To find the share of Hf replaced by Zr at which Hf3WO8 (P-4m2) has a density of 10.705 g/cm³ (within 0.200 g/cm³), I ran PET-OMat-S calculations in UPET. Only 0, 33.3, 66.7 and 100 % are available as settings for the runs.

I started at 100 %, which gives 7.216 g/cm³. The first result, taken at the outermost setting, was under the target. The search can only move one way from there, so 66.7 % followed, giving 8.346 g/cm³. Still short of the target, though moving the right way. A run further on at 0 % gives 10.650 g/cm³. With this result inside the tolerance, the search is complete after three runs.